Step by step: reaching a chosen lattice parameter c in Ge3SnO8 (C2/m) by changing the share of Ge replaced by Si

Here we search for the share of Ge replaced by Si that gives Ge3SnO8 (C2/m) a lattice parameter c of 4.529 Å, with a tolerance of 0.009 Å, by running PBE calculations in VASP. Runs are available at 0, 33.3, 66.7 and 100 % and at no other settings.

To begin, we try 66.7 %. The result is 4.474 Å. The value is below the target, but a single run does not show the direction. A second run at 33.3 % gives 4.525 Å. We are now close enough to the target of 4.529 Å, and the search is complete after two runs.